Aim: find the share of Au replaced by Co at which ThAu2 (P6/mmm) has a lattice parameter a of 4.669 Å, within 0.030 Å. Calculations with r2SCAN in the unnamed code. Only the following settings are open for runs: 0, 25, 50 and 75 %.

The first calculation, at 0 %, yields 4.777 Å. The starting setting was the end of the available range, and its value was too high. The search can move in one direction only. Next: 25 %, giving 4.650 Å. The target was 4.669 Å, and this result is within tolerance. Done. Interpolation between runs puts exactly 4.669 Å at about 21.3 %.